## Finding the share of Br replaced by Cl that sets the formation energy of Cs2GeSnBr6 (P4/mmm)

The target is a formation energy of -1.3218 eV/atom for Cs2GeSnBr6 (P4/mmm), with a tolerance of 0.0070 eV/atom. The share of Br replaced by Cl is varied, and each setting is calculated with PBEsol in VASP 6.6.1. Only the values 0, 33.3, 50, 83.3 and 100 % can be sampled in the calculations.

The starting point is 50 %. It gives -1.3679 eV/atom.

This is too low. One run does not show which way to go, so a second run is made at 33.3 %. It gives -1.3340 eV/atom.

The last change helped but fell short. At 0 %, further along, the result is -1.2993 eV/atom.

We found no setting that fits. 0 % and 33.3 % are neighbouring settings, and their results bracket the target of -1.3218 eV/atom. Both fall outside the tolerance. 33.3 % gives the closest value, -1.3340 eV/atom. A straight line between the two results meets the target at about 22 %.